The question is which of 15 sheets that contain phosphorus has an in-plane Young's modulus of 44.19 N/m, within 3.00 N/m. The in-plane Young's modulus is calculated with PBEsol in GPAW, one candidate at a time. The table below lists the mean nearest-neighbour distance of each candidate. These values come from earlier calculations.

```
candidate,mean nearest-neighbour distance (Å)
PbPS3,2.228
GeSnPI,2.627
AlP,2.267
Cd2AsPO6,1.782
Zn2PCl,2.321
PbPSe3,2.378
Al3P2N,1.962
InBiPBr,2.805
AlBP2,1.964
Al3BP4,2.059
InBiPCl,2.742
B3P2N,1.592
Ge2Sn2P2IBr,2.601
PbPTe3,2.578
CdPO3,1.722
```

Among sheets that contain phosphorus, a larger mean nearest-neighbour distance usually goes with a lower in-plane Young's modulus. The search uses this to pick the next candidate. Candidate one is Al3BP4. Its calculated in-plane Young's modulus is 68.62 N/m. The result is above the target. The next candidate should have a larger mean nearest-neighbour distance. That is Zn2PCl, at 2.321 Å, which gives 42.31 N/m. This crystal reaches 44.19 N/m within the tolerance. The search stops here.